# Matching a specified formation energy among crystals of four elements

Using VASP 6.6.1 and PBEsol, the formation energy is calculated for candidates from a set of 9 crystals of four elements, one at a time, until a value within 0.05 eV/atom of −2.32 eV/atom is found. Table: volume per atom of each candidate, taken from earlier calculations.

| candidate | volume per atom (Å³) |
|---|---|
| AlGaInP3 (P3m1) | 21.925 |
| Mg4Cu4Se3S5 (R3m) | 20.710 |
| Li2PbSb2O7 (I4/mmm) | 11.965 |
| Ni2IrMoSi4 (Pm) | 13.008 |
| ZrHf2MoN4 (P3m1) | 11.377 |
| Y4ZnAs4O (P-43m) | 21.473 |
| Al2GaBi2P (Imm2) | 27.455 |
| Nb2B2SO7 (Cm) | 9.998 |
| BeCd5SeS5 (Cm) | 23.274 |

Selection rule, valid for crystals of four elements: a larger volume per atom mostly indicates a higher formation energy, according to earlier results. The first candidate is AlGaInP3. Its formation energy is −0.36 eV/atom. To lower the result, ZrHf2MoN4 is chosen, whose volume per atom is smaller (11.377 Å³). Its value is −1.30 eV/atom. Since the value exceeds the target, the search moves to a smaller volume per atom. Nb2B2SO7, at 9.998 Å³, gives −2.29 eV/atom. The result agrees with the target of −2.32 eV/atom within the tolerance. This crystal is therefore the one sought, found after three runs.